I searched for the strain along [111] under uniaxial stress that gave SiC (zinc blende) a transverse strain of 0.18 % within 0.03 %, calculating each setting with PET-OMAD-S+D3(BJ) in UPET 0.3.1. The calculations could only be run at -3, -1.5, +1.5 and +3 %.

My first run was at +1.5 %. It gave −0.16 %.

The result so far was too low, and a crystal that is stretched in one direction usually shrinks across it. That pointed to −3 % as the next setting, which gave 0.38 %.

Drawing a straight line through the last two results put the target at roughly −1.3 %, so I ran the closest available setting, −1.5 %. It gave 0.18 %.

The result was within the tolerance, which ended the search after three runs.

The runs described above, in the order they were made, were as follows:

| strain (%) | transverse strain (%) |
|---|---|
| 1.5 | −0.16 |
| −3 | 0.38 |
| −1.5 | 0.18 |